## Finding the biaxial strain in the (0001) plane at which Mg3Zn2O5 (R-3m) reaches a given band gap

In this example, the biaxial strain in the (0001) plane is sought at which the band gap of Mg3Zn2O5 (R-3m) reaches 3.03 eV, within 0.01 eV. The question is answered by calculations with r2SCAN in the unnamed code. The structures were not relaxed in these calculations. They had already been relaxed with PBE. Calculations can be run only at the following settings: -4.5, -3, -1.5 and 0 %.

The first run is made at 0 %, and a value of 2.90 eV is obtained.

A value that is too low was found at the first setting, which lies at the edge of the available range. All remaining candidates are on one side of it. -1.5 % is therefore chosen, and the result is 2.97 eV.

By a linear estimate through the last two points, about -2.8 % would be needed. The run is therefore made at -3 %, the nearest available setting, and gives 3.02 eV.

The target is therefore met within the tolerance, and the search ends here after three runs.

A complete list of the runs, in the order in which they were made, is given below.

| strain (%) | band gap (eV) |
|---|---|
| 0 | 2.90 |
| -1.5 | 2.97 |
| -3 | 3.02 |